This section asks what biaxial strain in its plane brings the minimum direct gap of SnSe (single layer) to 1.11 eV. A tolerance of 0.01 eV applies, and the calculations use PBE in GPAW. Calculations are available only at 0, +0.75, +1.5 and +2.25 %.

The first setting tried is 0 %. It gives 0.93 eV. The first run used an extreme setting, and its value was too low. Only settings on one side therefore remain. The next run uses +0.75 %. It gives 1.00 eV.

A linear estimate based on the two most recent runs gives about +1.93 %. The nearest setting available is +2.25 %, and the result there is 1.12 eV. This meets the target of 1.11 eV within the tolerance. Three runs were needed in total.